## Using biaxial strain in the (001) plane to adjust the minimum direct gap of BeSO4 (I-4)

For BeSO4 (I-4), the minimum direct gap depends on the biaxial strain in the (001) plane. We look for the setting that gives 7.14 eV, within 0.01 eV, using PBEsol in Quantum ESPRESSO. The available settings are limited to -2, -1, 0, +1 and +2 %. Other settings cannot be computed.

At 0 %, the starting point, the value comes out as 7.19 eV.

That is too high. One run does not show which way to go, so a second run follows at +1 %. It gives 7.14 eV. The result lies within the tolerance, so no further runs are needed.